We look for a crystal with a substitution energy of 2.2 eV, within 0.2 eV, among 11 point defects in crystals that contain nitrogen. Each candidate is calculated separately with PET-OMat-S, using UPET.

The table below gives the change in volume per atom of each candidate, taken from earlier calculations.

```
candidate   crystal structure                      defect  change in volume (%)
Si3N4                   Fd-3m  Ge-doped, cell of 28 atoms                 1.532
Al3AsPN                  Imm2  Sn-doped, cell of 30 atoms                 1.703
AlGaInN3                   Cm  Ge-doped, cell of 36 atoms                -1.882
Ga2In2AsN3                R3m  Mg-doped, cell of 32 atoms                -1.791
CrMo7N8                    Cm   C-doped, cell of 32 atoms                 0.316
Ge2SiN4                  Imma  Al-doped, cell of 28 atoms                -0.202
Ga3AlN4                  P3m1  Ge-doped, cell of 32 atoms                 0.633
ScInN2                   R-3m  Hf-doped, cell of 28 atoms                 0.763
SiGeSnN4                   Pm  Sb-doped, cell of 28 atoms                 2.110
WMo3N4                  P-3m1  Nb-doped, cell of 32 atoms                 0.552
TaNb4N5                 P-6m2   S-doped, cell of 40 atoms                 2.107
```

Earlier results for point defects in crystals that contain nitrogen show that those with a larger change in volume per atom mostly have a higher substitution energy. This trend guides the choice of the next candidate.

1. Starting with S-doped TaNb4N5, we obtain 2.5 eV.
2. Since the last result is too high, Ge-doped Si3N4 is chosen next for its smaller change in volume per atom of 1.532 %. The calculation gives 2.1 eV.

This crystal is therefore the one that was looked for, and the search ends here.